Search of crystals that contain boron for a wanted band gap

A crystal with a band gap of 0.7 eV, within 0.1 eV, was sought among 13 crystals that contain boron. The band gap was calculated for one candidate after another with PBE in ABINIT. The following table lists the mean atomic mass of each candidate, as already known:

```
candidate           mean atomic mass (u)
AlGaBP3 (Pm)                          33
AlBN2 (P-4m2)                         16
BSb (I4/mmm)                          66
ZrTi2B6 (R-3m)                        28
InBSb2 (P3m1)                         92
Mg2B2O5 (P-1)                         17
GaB2P3 (I-4m2)                        31
TaNbB2O8 (I-4m2)                      35
Al3BAs2P2 (Pmm2)                      38
Al3BSb2As2 (Pmm2)                     61
Sc2AlGaB2N6 (Cm)                      24
Al4B2Sb4AsP (P3m1)                    60
Y3Al2BN6 (P3m1)                       35
```

The candidates were chosen with the help of earlier results for crystals that contain boron, in which a higher mean atomic mass mostly goes together with a smaller band gap.

The first candidate taken was BSb, and its band gap came out as 0.0 eV. Too low a result was obtained, and the next candidate, Al4B2Sb4AsP, was picked for its lower mean atomic mass of 60 u. Its result is 0.0 eV. To bring the result up, Al3BAs2P2 was taken next, as its mean atomic mass of 38 u is lower. It gave 0.7 eV. With this value the target of 0.7 eV is reached within the tolerance, and this crystal was taken as the answer after three runs.